Using r2SCAN in VASP 6.6.1, we look for the biaxial strain in the (100) plane that brings the volume per atom of Ti2NbVN4 (C2/m) to 9.752 Å³, within 0.010 Å³. Now, runs can be done at -0.8, 0, +0.8 and +1.6 %, but not at any other setting.

Our opening run at 0 % yields 9.660 Å³. The value so far is too low, and since stretching a crystal usually gives it more volume, the next setting to try is +1.6 %, which gives 9.841 Å³.

The linear estimate from the last two runs is about +0.81 %. We take +0.8 %, as close as we can get, which gives 9.751 Å³. So we have hit the target of 9.752 Å³ within the tolerance, and it took three runs in total.